The task is to find, among 11 crystals of space group R-3m that contain nitrogen, a crystal with a formation energy of −1.8433 eV/atom, give or take 0.0700 eV/atom. Calculations with SevenNet-l3i5+D3(BJ), carried out in SevenNet, are made for one candidate after another. Before the search begins, it helps to recall the mean nearest-neighbour distance of each candidate, which earlier calculations have already provided. These values are given in the following table.

```
candidate,mean nearest-neighbour distance (Å)
KN3,1.6075
NaN3,1.5130
LiN3,1.4439
Si5PbN8,1.8504
RbN3,1.6386
Sc4AlN5,2.1824
Sc8AlGaN10,2.1940
HfSi5N8,1.8345
Sr2NF,2.6108
Ge5SnN8,1.9555
SiGe5N8,1.9155
```

In earlier results for crystals of space group R-3m that contain nitrogen, a larger mean nearest-neighbour distance has mostly been accompanied by a lower formation energy. We use this trend to decide which of the candidates to examine.

For the first candidate, Ge5SnN8, the formation energy is found to be −0.0644 eV/atom. Since the value lies above the target, we turn to a crystal with a larger mean nearest-neighbour distance, namely Sr2NF with 2.6108 Å, and obtain −2.0163 eV/atom. Because the last value is too low, the next candidate should have a smaller mean nearest-neighbour distance. Sc8AlGaN10, at 2.1940 Å, is chosen and yields −1.8290 eV/atom. With that, the search is over, since this crystal matches the target within the tolerance after three runs.